Which of 11 crystals of space group I-4m2 that contain sulfur has an elastic constant C44 of 26.3 GPa, within 0.8 GPa, was determined by calculating the elastic constant C44 of the candidates one by one with MACE-MPA-0 in MACE 0.3.16. Below, the mean nearest-neighbour distance known from earlier calculations is tabulated for each of the candidates.

```
candidate  mean nearest-neighbour distance (Å)
Mg3Te2S                                   2.67
Mg6ZnS7                                   2.45
Cd3Te2S                                   2.74
Zn4HgS5                                   2.39
ZrHfSi2S8                                 2.21
Hg3Te2S                                   2.77
Mg3Se2S                                   2.54
MgHg4S5                                   2.56
Zn3Te2S                                   2.55
MgZn4S5                                   2.37
Ga2CuPS2                                  2.34
```

Earlier results for crystals of space group I-4m2 that contain sulfur show that those with a larger mean nearest-neighbour distance mostly have a lower elastic constant C44. This trend was used to guide the choice of candidates. The calculation for Ga2CuPS2, chosen as the first candidate, yielded 41.2 GPa. As the value was too high, Mg3Te2S was taken next because of its larger mean nearest-neighbour distance of 2.67 Å. A value of 19.1 GPa was obtained. According to a linear estimate, the target corresponded to a mean nearest-neighbour distance of about 2.56 Å. The next candidate was MgHg4S5 (2.56 Å), which gave 24.6 GPa. A straight line through the last two results put the target at a mean nearest-neighbour distance of about 2.53 Å. Of the candidates left, Mg3Se2S came nearest, at 2.54 Å, and gave 26.6 GPa. Agreement within the tolerance was thereby obtained, and the search among the crystals was ended after four runs.